# A chosen effective electron mass sought among crystals that contain zinc

The question was which of 15 crystals that contain zinc has an effective electron mass of 0.067 mₑ, within 0.010 mₑ. The effective electron mass was calculated with LDA in GPAW, for one candidate at a time. The calculations were done on structures that had previously been relaxed with PBE. For each candidate the band gap was known beforehand from earlier calculations, as shown in the following table.

| candidate | structure | band gap (eV) |
|---|---|---|
| ZnCd4HgS6 | Cm | 0.5 |
| ZnIn2SiO6 | R-3 | 1.5 |
| MgZnSn2O6 | R3 | 1.7 |
| ZnPbTeSe | P3m1 | 0.6 |
| ZnS | P6_3mc | 1.8 |
| Zn3SeS2 | P3m1 | 1.2 |
| MgZn2CdTe3Se | Pm | 0.7 |
| MgZnGe2O4 | Pm | 2.1 |
| MgZnO2 | R-3m | 2.4 |
| ZnSnO3 | R32 | 0.9 |
| ZnHg2Te3 | C2 | 0.6 |
| ZnSiN2 | R3m | 0.6 |
| Zn2TeS | P-4m2 | 0.7 |
| ZnBe3Se3S | R3m | 2.5 |
| Zn3CdSe2S2 | P3m1 | 0.5 |

For crystals that contain zinc, a larger band gap has been found in earlier results to go mostly with a larger effective electron mass. The choice was guided by this. For Zn3SeS2, the first candidate, the effective electron mass came out as 0.121 mₑ. The result exceeded the target, and ZnSnO3, whose band gap was 0.9 eV, was chosen for its smaller band gap. It gave 0.167 mₑ. Against the rule of thumb, ZnSnO3 took the result further from the target. Evidently the band gap is not the only thing that matters, and the search went on. To bring the result down, ZnPbTeSe was taken next, as its band gap of 0.6 eV is smaller. It gave 0.315 mₑ. The rule of thumb did not hold for ZnPbTeSe: its result lies further from the target. So more than the band gap counts, and further candidates were calculated. To bring the result down, ZnCd4HgS6 was taken next, as its band gap of 0.5 eV is smaller. It gave 0.072 mₑ. This lies within the tolerance, and the search was stopped after four runs, with this crystal as the result.